The task is to pick out, from 11 crystals of three elements, one with a band gap of 2.576 eV within 0.100 eV. The candidates are calculated singly with PBEsol+D3 in SIESTA. For the geometry, we relied on structures relaxed earlier with PBEsol. For guidance we have the mean atomic mass of all candidates, as follows:

```
candidate          mean atomic mass (u)
Li2GeO3 (Cmc2_1)                  22.42
GaAlN2 (P-4m2)                    31.18
CdSe2O5 (C2/c)                    43.79
CaPbF4 (P2_1/m)                   53.88
CsLuS2 (P6_3/mmc)                 93.00
Ga5InN6 (R3)                      45.62
AlInO3 (R3)                       37.96
Ga5InSb6 (R3)                     99.50
CaBeO4 (P2_1/c)                   18.85
Ga5InAs6 (R3)                     76.08
Ga5InP6 (R3)                      54.11
```

Earlier results for crystals of three elements show that those with a higher mean atomic mass mostly have a smaller band gap. We use this to guide the choice.

Our first calculation, for GaAlN2, gives 2.906 eV. Too high. Going to a higher mean atomic mass, we tried AlInO3 (37.96 u) and got 2.586 eV. That matches the target of 2.576 eV, so this crystal is our answer and the search is done.